### Finding a crystal with a chosen band gap among films that contain silver

Among 10 films that contain silver, one with a band gap of 1.118 eV is sought. The tolerance is 0.060 eV. Calculations run one by one with the unnamed plane-wave code and PBEsol. Each candidate has a mean nearest-neighbour distance from earlier calculations. These values are collected in the table.

| candidate | crystal structure | film | mean nearest-neighbour distance (Å) |
|---|---|---|---|
| Ag2O(111) | Pn-3m | 10.9 Å | 2.04 |
| AgAu5(110) | – | 8 Å, Au at the surface | 2.76 |
| AgBr(11-20) | wurtzite | 17.4 Å | 2.61 |
| Hf10Ag2Pd3(100) | – | 8 Å, Ag at the surface | 2.83 |
| Zr4AgAu(110) | P4/mmm | 6.9 Å | 2.89 |
| BaAg2Ge2(100) | I4/mmm | 9.1 Å | 2.72 |
| SrAgBiSe3(010) | P2_1/m | 4.2 Å | 2.67 |
| Li9AgO5(311) | – | 14 Å, Ag at the surface | 1.93 |
| KAgSiO3(001) | C2/c | 10.0 Å | 1.86 |
| CoCu2Ag(11-20) | P3m1 | 7.8 Å | 2.43 |

This search draws on earlier results for films that contain silver. In those, the band gap was mostly smaller when the mean nearest-neighbour distance was larger. The next candidate is chosen accordingly. The search starts with AgAu5(110). The result is 0.000 eV. A result that is too low calls for a smaller mean nearest-neighbour distance. The candidate Ag2O(111) has 2.04 Å. It yields 0.388 eV. The value is too low. The search moves to a smaller mean nearest-neighbour distance. For KAgSiO3(001), with 1.86 Å, the result is 2.146 eV. The linear estimate from the last two results is a mean nearest-neighbour distance of roughly 1.97 Å. Li9AgO5(311), with 1.93 Å, is the closest of those left, and its result is 1.107 eV. The crystal matches the target within the tolerance. No further candidates are needed.